We have been working through 12 films that contain sulfur to find one with an electron affinity of 4.594 eV, within 0.070 eV, by calculating the electron affinity of each candidate in turn with HSE06 in VASP. Before these calculations, the crystal structures had been relaxed with r2SCAN.

As a starting point, the band gap of each candidate, obtained in earlier calculations, is given in the table below.

| candidate | crystal structure | film | band gap (eV) |
|---|---|---|---|
| Sn3TeSeS(11-20) | P3m1 | 6.4 Å | 0.79 |
| CuSiAsS(11-20) | R3m | 9.4 Å | 1.01 |
| HgS(110) | zinc blende | 8.3 Å | 1.56 |
| NaYbS2(11-20) | R-3m | 5.8 Å | 2.81 |
| ZnIn4P4S(11-20) | R3m | 8.2 Å | 2.01 |
| ZnHgS2(10-10) | P6_3mc | 10.2 Å | 1.66 |
| Cd4Te2SeS(11-20) | R3m | 8.8 Å | 2.18 |
| ZnCu2GeSe2S2(110) | Pmn2_1 | 10.0 Å | 2.11 |
| GaInS3(110) | C2/m | 11.0 Å | 1.09 |
| KBiS2(11-20) | R-3m | 10.4 Å | 1.80 |
| InCdSbS(11-20) | R3m | 6.6 Å | 1.76 |
| Zn4SeS3(11-20) | P3m1 | 9.6 Å | 3.47 |

Earlier results for films that contain sulfur show that those with a larger band gap mostly have a smaller electron affinity, and this was used to guide the choice of candidates. The first candidate was ZnIn4P4S(11-20), whose electron affinity came out as 3.702 eV. As that fell short of the target, GaInS3(110) followed, a crystal with a smaller band gap (1.09 eV), and it gave 5.081 eV. A linear estimate from the latest two points places the target at a band gap of about 1.41 eV, and HgS(110), whose band gap of 1.56 eV is closest among those left, gave 4.566 eV. The search therefore stopped with this crystal as the one being looked for.